Among 15 crystals of three elements, we looked for one with a minimum direct gap of 2.85 eV, allowing 0.10 eV, and evaluated the candidates one by one with PBE+D3 in CP2K. We took structures that had already been relaxed with PBE+D3(BJ).

We already had the mean atomic mass of each candidate, listed here.

```
candidate         mean atomic mass (u)
BiIO (P4/nmm)                    117.3
Al2SeS (P-6m2)                    41.2
AlB5N6 (Amm2)                     13.8
Bi4Te5Se (P2/m)                  155.3
Ag2SO4 (Fddd)                     44.5
Al3Ga5Se8 (P3m1)                  66.3
Ga3InSe4 (Cm)                     80.0
Rb5PCl2 (P4/mmm)                  66.2
Ga2SeS (R3m)                      62.6
GaIn3Se4 (Pm)                     91.3
ZnI2O6 (P3)                       46.1
SnSeS (Cm)                        76.6
Mg2Br3Cl (P2/m)                   54.0
Sn2SeS3 (Pm)                      68.8
AuHO (Aem2)                       71.3
```

Since crystals of three elements with a higher mean atomic mass have mostly shown a smaller minimum direct gap in earlier results, the candidates are chosen with this in mind. We started with BiIO, which gives 1.91 eV. Since the result is too low, we chose Ga3InSe4, whose mean atomic mass is lower at 80.0 u, and obtained 0.53 eV. Against the rule of thumb, Ga3InSe4 took the value further from the target, which shows that the mean atomic mass alone does not decide the outcome. The search went on. Since the result is too low, we chose AlB5N6, whose mean atomic mass is lower at 13.8 u, and obtained 2.95 eV. This is within the tolerance, so the crystal sought has been found after three runs.